We want the pressure that brings the lattice parameter b of Ga3In4Sb4As3 (Cm) to 4.311 Å, with a tolerance of 0.005 Å. To find it, we run calculations with r2SCAN in VASP at several settings. For this exercise, a calculation can be done at 0, 1.5, 3 and 4.5 GPa, but not in between or beyond these values.

Run one is at 0 GPa and yields 4.381 Å. With the result too high, we use a piece of physics: pressure usually shortens the lattice parameters. That puts the next setting at 1.5 GPa, and the calculation gives 4.342 Å. From the last two results, a straight line suggests about 2.7 GPa. So we try 3 GPa, the nearest available setting. The result is 4.308 Å. That is within the tolerance of the target, so no further runs are needed.